Matching a wanted degree of spin polarisation near the Fermi level within a set of crystals that contain iron

We now ask which of 8 crystals that contain iron has a degree of spin polarisation near the Fermi level of 56.75 %, within 3.00 %. The degree of spin polarisation near the Fermi level is calculated with RPBE in SIESTA, one candidate at a time. For reference, we list the volume per atom of each candidate. These values come from earlier calculations.

| candidate | volume per atom (Å³) |
|---|---|
| FeCo2Ni (P4/mmm) | 11.57 |
| La2FeBiO6 (P-6m2) | 17.05 |
| FeNiPt2 (P4/mmm) | 14.08 |
| MnFePt6 (P4/mmm) | 15.37 |
| FePt (CsCl type) | 14.71 |
| FeNiIr2 (P4/mmm) | 13.21 |
| Fe2CoPd (P4/mmm) | 13.13 |
| Fe2BSb (P2_1) | 14.63 |

Earlier results for crystals that contain iron show that those with a larger volume per atom mostly have a lower degree of spin polarisation near the Fermi level. We use this to guide the choice of candidates. We begin with Fe2BSb, which gives 43.97 %. We are below the target, and a crystal with a smaller volume per atom comes next: FeNiPt2, at 14.08 Å³. Its result is 58.44 %. This is close enough to the target, so we have found the crystal in question.